Let's find, for CdSe (zinc blende), the biaxial strain in the (110) plane at which the minimum direct gap is 1.16 eV, allowing 0.01 eV either way. The calculations are done with mBEEF in VASP. The runs available to us cover 0, +0.8, +1.6 and +2.4 %, and nothing in between.

At 0 %, the first calculation comes out at 1.22 eV. Look at where we started: an end of the range, and the value was already too high. Only one direction is left, so we go to +1.6 %, which gives 1.10 eV.

If the change were linear, the target would be at about +0.80 %. Nearest to that is +0.8 %, and the run there gives 1.16 eV. So we are within the tolerance of the target and can stop here.